We searched 11 films that contain lead for an electron affinity of 3.87 eV within 0.04 eV, calculating one candidate at a time with r2SCAN in the unnamed code. The geometries come from an earlier PBE relaxation. From earlier calculations, the candidates have the following band gaps:

```
candidate          crystal structure    film  band gap (eV)
Sn4PbTe4Se(110)                 I4mm   9.6 Å            0.6
Pb3Se2S(001)                    Immm  13.0 Å            1.2
CdPbSeS(11-20)                   R3m  10.6 Å            1.9
CdPbTe2(10-10)                  R-3m   3.9 Å            0.3
Pb4TeSeS2(11-20)                 R3m   6.6 Å            0.9
BaAu2PbO4(010)                  C2/m   3.8 Å            0.8
YTaPb2O6(010)                   Amm2   9.3 Å            2.9
SiGe2Pb(100)                  Pmn2_1   8.4 Å            0.3
Sn4PbTe2S3(11-20)                R3m   8.6 Å            1.1
GePb3C2(11-20)                  P3m1   4.0 Å            0.6
Pb6Te2SeS3(100)                 C2/m   6.6 Å            0.2
```

Following earlier results for films that contain lead, in which a larger band gap mostly came with a smaller electron affinity, the choice is made accordingly.

1. For GePb3C2(11-20), the first candidate, the result is 4.18 eV.
2. Since the value is too high, we pick Pb3Se2S(001) with its larger band gap (1.2 eV) and obtain 3.65 eV.
3. From a straight line through the last two points, the band gap should be near 1.0 eV. We choose Pb4TeSeS2(11-20), with 0.9 eV, and obtain 3.88 eV.

The target, 3.87 eV, is met within tolerance, so the search ends with this crystal after three runs.